Question: at which biaxial strain in the (111) plane does the density of AlSb (zinc blende) reach 4.165 g/cm³, within 0.010 g/cm³? Calculations with PBEsol in Quantum ESPRESSO 7.5 answer it. The set of possible settings is fixed. It consists of -1.2, 0, +1.2 and +2.4 %.

First run: 0 %, giving 4.236 g/cm³. Because stretching a crystal usually lowers its density and the current value is too high, the next setting to try is +1.2 %. This yields 4.164 g/cm³. The tolerance is met. The search stops here.